**Strain along [0001] under uniaxial stress needed for a chosen mean nearest-neighbour distance in In2AsN (R3m)**

The mean nearest-neighbour distance of In2AsN (R3m) should come to 2.320 Å, within 0.001 Å. I search over the strain along [0001] under uniaxial stress, with r2SCAN in VASP. I have no settings other than -2, -1, 0, +1 and +2 % to work with.

First run, at 0 %: 2.324 Å. The value so far is too high. Since stretching a crystal usually moves its atoms apart, I moved to -2 %, which gave 2.315 Å. From a straight line through the last two runs: about -0.9 %. Next run at -1 %, the closest I can use. Result: 2.319 Å. This is close enough to 2.320 Å. The search ends after three runs.